Question: at which pressure does the volume per atom of NbP (I4_1md) reach 15.06 Å³, within 0.02 Å³? Answered by calculations with MACE-MPA-0 in MACE 0.3.16. Only the following settings are open for runs: 0, 2.5, 5 and 7.5 GPa.

Run 1, at 0 GPa, gives 15.54 Å³. With the value too high, 2.5 GPa is taken next, since pressure lowers the volume per atom. Obtained: 15.36 Å³. A linear estimate gives about 6.7 GPa. Run at 7.5 GPa, nearest possible: 15.05 Å³. The target was 15.06 Å³, and this result is within tolerance. Done.